## Target strain normal to the plane for Mg5ZnO6 (Cmmm): a search over biaxial strain in the (001) plane

This workflow looks for the biaxial strain in the (001) plane that brings the strain normal to the plane of Mg5ZnO6 (Cmmm) to -0.37 %, allowing a deviation of 0.07 %, and answers the question with PBEsol calculations in Quantum ESPRESSO. Calculations are limited to a fixed set of settings, namely -1, -0.5, +0.5 and +1 %.

The initial run is made at +1 % and returns -0.68 %.

It is known that a crystal that is stretched in a plane usually gets thinner across it. With the value so far too low, the workflow continues on the side this indicates and calculates +0.5 %, which yields -0.35 %.

The value is close enough to the target, and the workflow ends the search at this point.

The runs, when interpolated, put the setting for exactly -0.37 % at roughly +0.530 %.